### Matching a target minimum direct gap among crystals that contain caesium

Question: which of 10 crystals that contain caesium reaches a minimum direct gap of 1.6 eV, within 0.2 eV? Candidates are taken one by one and calculated with rSCAN in VASP 6.6.1. Structural relaxation was done first, with r2SCAN, and the calculations here were run on the resulting structures. Each candidate's mean atomic mass is known beforehand:

| candidate | mean atomic mass (u) |
|---|---|
| CsLiS (P6_3/mmc) | 57 |
| CsLaSn2O6 (P4/mmm) | 61 |
| CsPt2S3 (R-3m) | 103 |
| CsLaTi2O6 (P4/mmm) | 46 |
| CsClO3 (Pnma) | 43 |
| Cs2PdI6 (Fm-3m) | 126 |
| Cs3BiCl6 (Fm-3m) | 82 |
| Cs2PdF6 (Fm-3m) | 54 |
| Cs2NaYCl6 (Fm-3m) | 59 |
| Cs2NaYF6 (Fm-3m) | 49 |

Earlier results for crystals that contain caesium show that those with a higher mean atomic mass mostly have a smaller minimum direct gap. This guides the choice of the next candidate.

The first candidate is CsLiS, with a minimum direct gap of 2.7 eV. Since the value lies above the target, we take CsLaSn2O6, whose mean atomic mass is higher at 61 u. Its result is 2.0 eV. That is above the target, so the next candidate has a higher mean atomic mass: Cs3BiCl6, at 82 u. It gives 4.4 eV. Against expectation, the result for Cs3BiCl6 is further off. So more than the mean atomic mass matters, and we keep searching. Since the value lies above the target, we take CsPt2S3, whose mean atomic mass is higher at 103 u. Its result is 1.5 eV. Since this lies within the tolerance, the search ends with this crystal.